The pressure is varied until the band gap of YAlInN3 (Imm2), calculated with GLLB-SC in GPAW 26.7.0, lies within 0.03 eV of 2.76 eV. These calculations use structures previously relaxed with r2SCAN. The choice is limited to 0, 4, 8 and 16 GPa, since runs are possible only there.

A first run at 8 GPa yields 3.04 eV. Too high, but a single run gives no direction. A second run at 16 GPa gives 3.29 eV.

A straight line through the last two runs reaches the target at about -1.0 GPa. The nearest available setting, 0 GPa, gives 2.75 eV. The target is reached at 0 GPa, where the value is 2.75 eV.